Volume per atom of LaAlS3 (R-3c) as a function of strain along [1-100] under uniaxial stress

Search over strain along [1-100] under uniaxial stress for LaAlS3 (R-3c). Goal: volume per atom = 20.448 Å³ within 0.020 Å³. Runs: PET-MAD-S 1.6, UPET. Runs are available only at -3, -1.5, 0, +1.5 and +3 %.

Run 1, at 0 %: 20.521 Å³. -1.5 % was chosen next because stretching a crystal usually gives it more volume and the value so far is too high. It gives 20.454 Å³. That meets the tolerance. No further runs needed.